We search for the biaxial strain in the (001) plane that brings the density of CoAsP (P2_1) to 6.55 g/cm³ ± 0.02 g/cm³. All runs use PET-OMat-S in UPET 0.3.1. Only the settings -3.6, -2.4, -1.2 and 0 % can be used.

At 0 %, the first run gives 6.33 g/cm³. So far the value is too low. We know that stretching a crystal usually lowers its density. The search therefore moves to -1.2 % and obtains 6.44 g/cm³. Drawing a straight line through the last two results gives about -2.4 %. At -2.4 %, the nearest setting, the result is 6.55 g/cm³. That is close enough to 6.55 g/cm³. No further runs are needed.

Runs, in the order they were made:

| strain (%) | density (g/cm³) |
|---|---|
| 0 | 6.33 |
| -1.2 | 6.44 |
| -2.4 | 6.55 |